The task is to find the biaxial strain in the (0001) plane at which MgZnO2 (R-3m) has a minimum direct gap of 2.79 eV, to within 0.02 eV. The minimum direct gap is calculated with PBEsol in FLEUR MaX-R8.1. We are restricted to runs at -1, 0, +1 and +2 %.

The first run, at 0 %, gives 2.91 eV.

The value is above the target. With only one run, the direction is not yet known, so we try +2 % as well and obtain 2.76 eV.

The target is bracketed by the runs at 0 % and +2 %. We therefore calculate at +1 %, between these settings, and get 2.84 eV.

No setting meets the target. The target of 2.79 eV falls between the results for +1 % and +2 %, two neighbouring settings, yet both miss it by more than the tolerance. The nearest result comes from +2 %, at 2.76 eV, and a straight line between the two gives roughly +1.6 %.

For reference, all runs from this solution are collected here in the order they were carried out.

\begin{tabular}{lr}
\hline
strain (\%) & minimum direct gap (eV) \\
\hline
0 & 2.91 \\
2 & 2.76 \\
1 & 2.84 \\
\hline
\end{tabular}